Question: which of 14 films that contain aluminium reaches an ionisation energy of 5.31 eV, within 0.05 eV? Candidates are taken one by one and calculated with PBEsol in CP2K 2026.2. All structures used here come from an earlier relaxation with r2SCAN.

Here are the band gaps of all candidates, taken from earlier calculations.

| candidate | crystal structure | film | band gap (eV) |
|---|---|---|---|
| Al2In3As3P2(11-20) | R3m | 4.1 Å | 1.82 |
| LaAlO3(11-20) | R-3c | 8.0 Å | 3.69 |
| AlGa2In2P5(010) | Cm | 7.9 Å | 1.28 |
| AlGaIn3P5(11-20) | R3m | 6.1 Å | 0.64 |
| Al3SbPN(010) | Cm | 7.3 Å | 1.05 |
| Al2SbAs(11-20) | P3m1 | 6.3 Å | 0.59 |
| AlAs(110) | zinc blende | 16.1 Å | 0.92 |
| AlGaAsN(11-20) | R3m | 7.1 Å | 0.43 |
| Al2PN(11-20) | R3m | 3.5 Å | 2.67 |
| AlGa2InP4(010) | Cm | 5.9 Å | 1.16 |
| Li5AlO4(010) | Pmmn | 9.6 Å | 3.25 |
| Al3Ga2Sb4P(11-20) | R3m | 8.5 Å | 0.73 |
| AlInCu2O4(10-10) | P-3m1 | 5.3 Å | 0.46 |
| Al5As3P2(11-20) | R3m | 4.0 Å | 2.09 |

Earlier results for films that contain aluminium show that those with a larger band gap mostly have a higher ionisation energy. This guides the choice of the next candidate.

We start with Al2PN(11-20). Its ionisation energy comes out as 6.09 eV.

That is above the target, so the next candidate has a smaller band gap: AlAs(110), at 0.92 eV. It gives 5.31 eV.

This crystal is the one that was looked for, so the search stops here.